This search goes through 10 crystals of four elements until one reaches a shear modulus of 22 GPa within 4 GPa. Calculations use PET-OMat-S in UPET, one candidate at a time.

The volume per atom of each candidate is known from earlier calculations:

```
candidate,structure,volume per atom (Å³)
Fe2CoNi2Pt5,P4mm,13.602
Co2Ni4PdPt,P2/m,12.141
HfVCN,R3m,10.550
Hf2Pt2SeS7,Cm,21.771
YScAlN3,Pmmm,11.773
Ti2TaNbSi4,Pmmm,15.445
ScAlBr5Cl,P1,27.390
Y2ScAlN4,R-3m,12.335
Al2Ga3SbAs4,R3m,24.897
Ni3Pt3Si2Ge,P-6,13.222
```

In earlier results for crystals of four elements, the shear modulus is mostly lower where the volume per atom is larger. The search relies on this within these crystals.

We start with Ti2TaNbSi4. Its shear modulus comes out as 57 GPa. Too high. The next candidate, Hf2Pt2SeS7, has a larger volume per atom of 21.771 Å³ and gives 23 GPa. With this result, the sought crystal is found and the search is complete.